Calculations with PBE in VASP 6.6.1 are used to find the biaxial strain in the (0001) plane at which the volume per atom of BaLiAs (P-6m2) comes to 27.104 Å³, allowing a deviation of 0.100 Å³. The available settings are restricted to -2.4, -1.2, 0, +1.2 and +2.4 %, and no intermediate values can be computed.

The initial run is made at +2.4 %. It gives 28.749 Å³.

The value obtained so far is too high. Since stretching a crystal usually gives it more volume, the next run is made at 0 %, which gives 27.607 Å³.

A linear estimate from the last two results places the target near -1.1 %. The run is therefore made at -1.2 %, the closest setting available, and yields 27.050 Å³.

It agrees with the target of 27.104 Å³ within the tolerance, which concludes the search.